Finding the pressure that gives LaYIn2O6 (P3m1) a target effective hole mass

This page tracks a search for the pressure that brings the effective hole mass of LaYIn2O6 (P3m1) to 5.7 mₑ within 0.1 mₑ, with each run done in VASP 6.6.1 at the r2SCAN level. The calculations can only be carried out at 0, 3, 6 and 9 GPa, so the answer has to come from among these settings.

A first run at 3 GPa comes out at 4.7 mₑ. That is below the target. To see which way the value moves, we also ran at 6 GPa and obtained 4.2 mₑ.

That was the wrong direction. Going back to the other side, at 0 GPa, gives 5.7 mₑ. With that, the result sits within the tolerance of the target, and the search closes after three runs.